Which biaxial strain in the (001) plane gives Fe (bcc) a density of 7.81 g/cm³, within 0.01 g/cm³? Runs with EAM in LAMMPS are used to find it. Runs are available only at -2, -1, 0, +1 and +2 %.

The search starts at +2 %. The result is 7.76 g/cm³. So far the result is too low. Because stretching a crystal usually lowers its density, the search moved to 0 %. That run gave 7.87 g/cm³. A linear estimate from the last two runs puts the target near +1.1 %. The closest setting is +1 %, which gives 7.81 g/cm³. The target of 7.81 g/cm³ is reached within the tolerance. The search ends here after three runs.